We are looking among 14 point defects in crystals that contain arsenic for one with a maximum gap near the Fermi level of 1.49 eV, to within 0.06 eV. Each candidate is calculated separately with r2SCAN in VASP. For each candidate, the distance to the site's neighbours is known from earlier calculations and is given in the following table.

<table>
<tr><th>candidate</th><th>crystal structure</th><th>defect</th><th>mean distance to neighbours (Å)</th></tr>
<tr><td>Al2GaAs3</td><td>P3m1</td><td>25% Si</td><td>2.4019</td></tr>
<tr><td>Al2Ga2Sb3As</td><td>Pm</td><td>12.5% Pb</td><td>2.8974</td></tr>
<tr><td>Al4In2As3P3</td><td>Cm</td><td>16.7% Si</td><td>2.5219</td></tr>
<tr><td>In5As2P3</td><td>Cm</td><td>16.7% Si</td><td>2.5655</td></tr>
<tr><td>ZnSiAsP</td><td>Cc</td><td>Ge-doped, cell of 32 atoms</td><td>2.3787</td></tr>
<tr><td>Al3InSb2AsP</td><td>Pmm2</td><td>Si-doped, cell of 32 atoms</td><td>2.4773</td></tr>
<tr><td>K2SnAs2</td><td>Ibam</td><td>Bi-doped, cell of 30 atoms</td><td>2.8014</td></tr>
<tr><td>Al3AsP2</td><td>Imm2</td><td>11.1% S</td><td>2.4563</td></tr>
<tr><td>AlGaInAs3</td><td>Imm2</td><td>6.67% Se</td><td>2.6460</td></tr>
<tr><td>ZnSiAs2</td><td>I-42d</td><td>12.5% Ga</td><td>2.4352</td></tr>
<tr><td>InAs</td><td>zinc blende</td><td>Hf-doped, cell of 54 atoms</td><td>2.5966</td></tr>
<tr><td>LiAsF6</td><td>R-3</td><td>Si-doped, cell of 32 atoms</td><td>1.6865</td></tr>
<tr><td>SrCd2As2</td><td>P-3m1</td><td>Ca-doped, cell of 30 atoms</td><td>3.1283</td></tr>
<tr><td>B4SbAs3</td><td>Cm</td><td>8.33% Si</td><td>2.0399</td></tr>
</table>

To pick candidates we lean on earlier results for point defects in crystals that contain arsenic: those with a larger distance to the site's neighbours mostly have a smaller maximum gap near the Fermi level.

The first candidate is In5As2P3 with 16.7% Si. Its maximum gap near the Fermi level comes out as 0.59 eV.

To bring the value up we choose a smaller distance to the site's neighbours: Ge-doped ZnSiAsP has 2.3787 Å and gives 1.44 eV.

This is close enough to the target of 1.49 eV, and the search ends with this crystal after two runs.